Target: a volume per atom of 16.462 Å³ (within 0.300 Å³) among 10 crystals that contain yttrium. Candidates are calculated one at a time with r2SCAN using VASP. Each candidate with its known mean atomic mass:

```
candidate	mean atomic mass (u)
YScB2S6 (R-3)	35
YBiO3 (P3m1)	69
Y2Sc2GaN5 (C2/m)	41
YRh2Ge2 (I4/mmm)	88
Y2Mg3Cd5 (Amm2)	81
YSc5N6 (Pmmm)	33
Y3GaN4 (P3m1)	49
LaYH2O4 (Pm)	37
La3YN4 (Pm-3m)	70
YSc2AlN4 (Cm)	33
```

Within crystals that contain yttrium, earlier data link a higher mean atomic mass with a larger volume per atom in most cases. This guides the choice, and the rule is not applied beyond crystals that contain yttrium. YSc5N6 comes first and gives 12.023 Å³. The next candidate, Y3GaN4, has a higher mean atomic mass of 49 u and gives 16.412 Å³. The search stops here, since this crystal meets the target. Total: two runs.